**Films with (11-20) faces: selection by work function**

Task: find which of 9 films with (11-20) faces has a work function of 4.631 eV, within 0.060 eV. The work function is calculated for one candidate at a time with r2SCAN in GPAW. The candidates and their mean nearest-neighbour distances, as obtained in earlier calculations, are listed here.

| candidate | crystal structure | film | mean nearest-neighbour distance (Å) |
|---|---|---|---|
| Al4CuRu(11-20) | R-3m | 6.1 Å | 2.46 |
| HfSe(11-20) | WC type | 8.7 Å | 2.67 |
| BaAlSi(11-20) | P-6m2 | 6.4 Å | 2.77 |
| SrGe2(11-20) | CdI2 type | 8.4 Å | 2.77 |
| NbP(11-20) | WC type | 8.2 Å | 2.49 |
| MoB2(11-20) | P6/mmm | 7.5 Å | 1.94 |
| Zr(11-20) | hcp | 8.0 Å | 3.04 |
| Si3C(11-20) | P3m1 | 10.1 Å | 1.99 |
| TaNbC(11-20) | P3m1 | 6.2 Å | 2.11 |

For films with (11-20) faces, earlier results link a larger mean nearest-neighbour distance to a mostly smaller work function. The next candidate is chosen on that basis. Zr(11-20) is calculated first and gives 3.074 eV. This is too low, so a crystal with a smaller mean nearest-neighbour distance is next: TaNbC(11-20), with 2.11 Å. It gives 3.432 eV. Since the result is below target, MoB2(11-20) is chosen for its smaller mean nearest-neighbour distance of 1.94 Å. It gives 5.258 eV. A straight line through the last two results puts the target at a mean nearest-neighbour distance of about 2.00 Å. Of the remaining candidates, Si3C(11-20) (1.99 Å) is nearest. It gives 4.638 eV. The search ends here with this crystal. Total: four runs.